Search among crystals of four elements for a specified value of the minimum optical phonon frequency

Calculations with PET-OMAD-S in UPET are used to find, among 9 crystals of four elements, a crystal whose minimum optical phonon frequency equals 124.4 cm⁻¹ to within 3.0 cm⁻¹. Only one candidate is calculated at a time. Values of mean nearest-neighbour distance from earlier calculations are given below for all candidates.

```
candidate     structure  mean nearest-neighbour distance (Å)
AlIn2SbP2          Imm2                                 2.52
Zn2AlCuS4         I-42m                                 2.28
HfMoAsC            P3m1                                 2.33
In4SbAsP2         I-42m                                 2.61
SiGe4SnN8          C2/m                                 1.93
Ta2Ru3MoSi3        Amm2                                 2.47
Sc4GaInN6            Cm                                 2.19
CdPb2Te2S         P-3m1                                 2.98
CaSiAsP      I2_12_12_1                                 2.42
```

For crystals of four elements, a larger mean nearest-neighbour distance has been found in earlier results to go mostly with a lower minimum optical phonon frequency, and the selection was guided accordingly. The search is started with AlIn2SbP2, which gives 53.5 cm⁻¹. As the value falls short of the target, a candidate with a smaller mean nearest-neighbour distance is chosen, namely Sc4GaInN6 (2.19 Å), which yields 107.4 cm⁻¹. With the result below the target, SiGe4SnN8 is selected next for its smaller mean nearest-neighbour distance of 1.93 Å. This yields 124.9 cm⁻¹. This is within the tolerance of the target, 124.4 cm⁻¹, and this crystal is therefore identified as the one sought. The search ended after three runs.